Which of 13 point defects in crystals that contain cadmium has a change in volume per atom of 1.13 %, within 0.10 %? The candidates were calculated one at a time with PBE in VASP to answer this.

The following table gathers the distance to the site's neighbours of the candidates, taken from earlier calculations.

\begin{tabular}{lrrr}
\hline
candidate & crystal structure & defect & mean distance to neighbours (Å) \\
\hline
Cd3TeSeS & P3m1 & Cl-doped, cell of 36 atoms & 2.918 \\
CdZnS2 & P3m1 & 12.5\% N & 2.145 \\
CdHgTeSe & Pmm2 & 25\% Cl & 3.088 \\
Cd5TeSe4 & I-4m2 & 25\% Bi & 2.964 \\
MgCd2Se3 & P3m1 & S-doped, cell of 24 atoms & 2.585 \\
CdFeO2 & R-3m & 12.5\% N & 2.213 \\
AlInCdO4 & Imma & N-doped, cell of 28 atoms & 2.118 \\
ZnCdSe2 & P3m1 & Te-doped, cell of 36 atoms & 2.739 \\
Zn3CdO4 & R3m & 25\% N & 2.055 \\
Zn2CdS3 & P3m1 & 8.33\% As & 2.497 \\
Cd5Te2Se2S & R3m & 16.7\% Sb & 2.775 \\
ZnCdSn2O6 & R3 & Al-doped, cell of 40 atoms & 1.948 \\
CdCu2GeS4 & Pmn2\_1 & Te-doped, cell of 32 atoms & 2.618 \\
\hline
\end{tabular}

Among point defects in crystals that contain cadmium, a larger distance to the site's neighbours has mostly gone along with a larger change in volume per atom in earlier results, which served as a guide in this search. The first candidate is CdZnS2 with 12.5% N, whose change in volume per atom comes out as -5.67 %. Since the result lies below the target, the next candidate has a larger distance to the site's neighbours. It is CdHgTeSe with 25% Cl, at 3.088 Å, and it gives 1.85 %. Drawing a straight line through the last two points gives a distance to the site's neighbours of roughly 2.998 Å for the target, and the nearest remaining candidate, Cd5TeSe4 with 25% Bi (2.964 Å), yields 5.31 %. The result for Cd5TeSe4 with 25% Bi moved away from the target, against the rule of thumb, so the distance to the site's neighbours is evidently not all that counts. The search goes on. Being too high, the result leads to Zn2CdS3 with 8.33% As, a candidate with a smaller distance to the site's neighbours of 2.497 Å. Its calculation gives 1.10 %. That matches 1.13 % within the tolerance, so this crystal is the one being looked for.